The question is this. Which of 10 single layers has an electron affinity of 5.85 eV, within 0.20 eV? The electron affinity is calculated for one candidate at a time, with r2SCAN in VASP 6.6.1. Before these calculations, all structures were relaxed with rev-vdW-DF2. The band gap of each candidate is known from earlier calculations. The values are listed below.

| candidate | band gap (eV) |
|---|---|
| BN | 5.251 |
| VCl3 | 0.553 |
| CrPS4 | 1.292 |
| BAs | 1.000 |
| WS2 | 2.015 |
| SnPbO2 | 2.966 |
| GeSnS3 | 2.115 |
| MoO3 | 1.964 |
| PbSb2Te4 | 1.026 |
| Sc2Ge2S5 | 1.207 |

Earlier results for single layers show a pattern. Those with a larger band gap mostly have a smaller electron affinity. This guides the choice of candidates.

First, Sc2Ge2S5 is calculated. Its electron affinity is 4.97 eV.

The value is too low. A smaller band gap is called for, so VCl3 comes next (0.553 eV). The result is 5.98 eV.

The search is complete after two runs. This is the crystal sought.